## Finding the pressure that sets the mean nearest-neighbour distance of Hf2TiO6 (P-3m1)

Worked exercise: using r2SCAN in the unnamed plane-wave code, determine the pressure for which the mean nearest-neighbour distance of Hf2TiO6 (P-3m1) equals 2.0692 Å to within 0.0020 Å. Only the settings 0, 5, 10, 15 and 20 GPa can be computed. Intermediate values are not available.

We begin at 0 GPa and obtain 2.1118 Å. Our value is too high at this stage. Since pressure usually brings the atoms closer together, the next setting to try is 5 GPa, and it gives 2.1003 Å. From a linear estimate, about 18.5 GPa should hit the target. The closest available setting is 20 GPa, and its result is 2.0696 Å. This lies within the tolerance, so we are finished after three runs.